Goal: the strain along [010] under uniaxial stress that brings the density of Sb2SeSI2 (Pmn2_1) to 5.606 g/cm³, within 0.008 g/cm³. Each run is a calculation with PBE+D3(BJ) in VASP 6.6.1. For reference, the settings that can be run are -2.4, -1.2, 0, +1.2 and +2.4 %. Values in between cannot be computed directly.

At 0 % the result is 5.649 g/cm³.

The value so far is too high. Since stretching a crystal usually lowers its density, the next run moves to +1.2 %, which gives 5.607 g/cm³. This meets the target of 5.606 g/cm³ within the tolerance, which ends the search.